Matching a set band gap among crystals of three elements

The question is which of 10 crystals of three elements reaches a band gap of 3.940 eV, within 0.200 eV. Candidates are calculated one after another using HSE06+D3(BJ) in VASP 6.6.1. Geometries come from an earlier relaxation with PBEsol. Each candidate is listed with its mean atomic mass, which is already known.

| candidate | structure | mean atomic mass (u) |
|---|---|---|
| Al5Sb2P3 | I-4m2 | 47.14 |
| InAu3S2 | Pmma | 128.31 |
| RbLiS | P4/nmm | 41.49 |
| GeSeS | C2 | 61.22 |
| Li8SeS3 | Pm-3m | 19.22 |
| CsKBr2 | P-3m1 | 82.95 |
| Ga2SbAs | P3m1 | 84.03 |
| Cu5Ag3O4 | Cm | 58.78 |
| Na3PSe4 | I-43m | 51.98 |
| Ga2BiAs | P-4m2 | 105.84 |

In crystals of three elements, mean atomic mass is a useful guide, since earlier results mostly pair a higher mean atomic mass with a smaller band gap.

Al5Sb2P3 is calculated first and gives 1.605 eV. Since the value is too low, Li8SeS3 is tried next for its lower mean atomic mass of 19.22 u. It gives 4.013 eV. Found after two runs: this crystal is within the tolerance of the target value.